### Searching crystals of space group P4/mmm for a target maximum zone-centre phonon frequency without LO shift

The search covers 11 crystals of space group P4/mmm and seeks a maximum zone-centre phonon frequency without LO shift of 233.9 cm⁻¹, within 20.0 cm⁻¹, using PET-OMat-S in UPET for one candidate after another.

For every candidate, the mean atomic mass is already known and appears in the table.

| candidate | mean atomic mass (u) |
|---|---|
| Pb2TeS | 143.5 |
| Fe5Co4Ni | 57.4 |
| TaAlRu2 | 102.5 |
| Zn4Ni5Sn | 67.4 |
| Fe2Ni2Pd5Si | 78.9 |
| TiNbPb2O6 | 65.1 |
| Al2CoRu | 53.5 |
| In4NiAg | 104.3 |
| SnPbBi2O6 | 84.0 |
| Co2AuSn | 108.4 |
| Co3Cu | 60.1 |

Earlier results for crystals of space group P4/mmm show that those with a higher mean atomic mass mostly have a lower maximum zone-centre phonon frequency without LO shift. This guides the choice of candidates.

The first result, for Fe5Co4Ni, is 268.1 cm⁻¹.

The value is too high, so TiNbPb2O6, with a higher mean atomic mass of 65.1 u, comes next and gives 588.6 cm⁻¹.

The step to TiNbPb2O6 goes the wrong way despite the rule of thumb. The mean atomic mass guides the search only roughly. Since the value lies above the target, the search picks Pb2TeS, whose mean atomic mass of 143.5 u is higher. It gives 81.5 cm⁻¹.

Since the value lies below the target, the search picks Co2AuSn, whose mean atomic mass of 108.4 u is lower. It gives 222.8 cm⁻¹.

This crystal is the one the search looks for, so the search stops here.